At which pressure does the density of PbAsO3 (Fm-3m) come to 9.05 g/cm³, within a tolerance of 0.02 g/cm³? This is established through calculations with PBEsol using GPAW 26.7.0. Only the settings 0, 2, 4 and 8 GPa are accessible to calculation.

The starting point is 0 GPa, which gives 8.85 g/cm³. It is known that pressure raises the density. As the value at this stage is too low, the search proceeds to 2 GPa, which gives 8.96 g/cm³. A linear estimate based on the last two results places the target near 3.6 GPa. The run is therefore made at 4 GPa, the closest available setting, and yields 9.06 g/cm³. The value falls within the accepted tolerance, which brings the search to an end after three runs.